**Finding a crystal with a set ionisation energy among films that contain oxygen**

Which of 10 films that contain oxygen has an ionisation energy of 6.840 eV, within 0.090 eV? To answer this, the ionisation energy was calculated one candidate at a time using PBEsol in GPAW. All calculations were done on structures that had previously been relaxed with LDA.

For each of the candidates, the band gap had already been calculated previously, and the values are listed below.

```
candidate        crystal structure    film  band gap (eV)
Ta2O5(010)                    Cmmm  12.9 Å           0.70
Li2HfO3(100)                  C2/m  14.0 Å           4.00
SiO2(001)                 P4_32_12  15.5 Å           3.91
LiGaO2(11-20)                 R-3m   8.7 Å           2.76
TiO2(001)                 P4_2/mnm   5.8 Å           2.81
Mg2ZnO3(10-10)               P-3m1   5.1 Å           1.94
Li3Zn2SbO6(010)               C2/m  13.4 Å           2.50
SrO(110)                 rock salt   7.2 Å           1.95
GeO2(0001)                  P3_221   5.6 Å           2.22
ZrTiO4(100)                  I-4m2   3.9 Å           3.55
```

For films that contain oxygen, earlier results indicate that a larger band gap usually goes together with a higher ionisation energy. This helped in deciding which candidate to try. I started with Mg2ZnO3(10-10), and its ionisation energy comes out as 5.856 eV. The value is below the target, so the search moves to a candidate with a larger band gap. This is LiGaO2(11-20), whose band gap is 2.76 eV, and it gives 5.911 eV. Since the result is too low, I chose a crystal with a larger band gap next, namely ZrTiO4(100) (3.55 eV), and it gives 7.186 eV. As this is too high, a crystal with a smaller band gap was needed, so TiO2(001) (band gap of 2.81 eV) came next and gave 6.793 eV. Since this result lies within the tolerance, this crystal is the one being looked for, and the search was complete after four runs.